The target here is a density of 7.7 g/cm³ for PbS (rock salt), accepted within 0.1 g/cm³. Runs at different values of the share of Pb replaced by Sn are calculated with PET-OMAD-S in UPET 0.3.1 until one meets it. No run can be made at settings other than 0, 25, 50, 75 and 100 %.

At 25 %, the first calculation gives 7.1 g/cm³. The result lies below the target. With only one run, the direction is not yet known, so the next run is placed at 0 %. It gives 7.7 g/cm³. With this result inside the tolerance, the workflow stops, having used two runs in total.